### Finding the biaxial strain in the (010) plane at which Hf3Ni2Si3 (Cmcm) reaches a target density

For Hf3Ni2Si3 (Cmcm), the aim is to find the biaxial strain in the (010) plane at which the density comes to 10.21 g/cm³, within 0.01 g/cm³, using PBEsol calculations in VASP. Within this work, runs are possible at -0.8, 0, +0.8 and +1.6 % and at no other settings.

The first run, at -0.8 %, gives 10.38 g/cm³. It is known that stretching a crystal usually lowers its density. With the present value too high, the next run therefore uses 0 %, which yields 10.30 g/cm³. From a straight line through the last two points, about +0.90 % should reach the target. Running at the nearest setting, +0.8 %, gives 10.22 g/cm³. Here the tolerance is met, and the search stops after three runs in total.